## Choosing among crystals that contain oxygen by their band gaps

The task is to find, among 11 crystals that contain oxygen, one whose band gap is 1.1 eV to within 0.1 eV. Each candidate is calculated separately with PBEsol in VASP.

The formation energy of the candidates, from earlier calculations, is as follows.

```
candidate  structure  formation energy (eV/atom)
Sr2PtTeO6       C2/m                       −1.75
MgZnNi4O8        I-4                       −1.23
Mg3FeO4        Pm-3m                       −2.31
ZrHf4O10        C2/m                       −3.60
Sc2SnO5         Cmcm                       −2.92
BaFe2PbO6     P4/mmm                       −1.63
Sr2MgWO6        I4/m                       −2.87
LaY3O6          P3m1                       −3.60
Si3SnO8           C2                       −2.50
TiCoO3           R-3                       −2.17
MnAsPO6         P312                       −1.67
```

The choice is guided by earlier results for crystals that contain oxygen, in which a higher formation energy mostly comes with a smaller band gap. For the first candidate, ZrHf4O10, the calculation gives 3.6 eV. Since the value is too high, we choose Si3SnO8, whose formation energy is higher, at −2.50 eV/atom. Its result is 3.5 eV. Too high. A higher formation energy should help, so the next candidate is BaFe2PbO6, with a formation energy of −1.63 eV/atom. It gives 0.0 eV. A linear estimate based on the last two results points to a formation energy of about −1.90 eV/atom. We take Sr2PtTeO6, whose formation energy of −1.75 eV/atom is closest among those left, and get 1.9 eV. The value exceeds the target, which points to a crystal with a higher formation energy. MnAsPO6 has −1.67 eV/atom, and its calculation gives 1.2 eV. No further crystals need to be checked, since this one is within the tolerance of the target.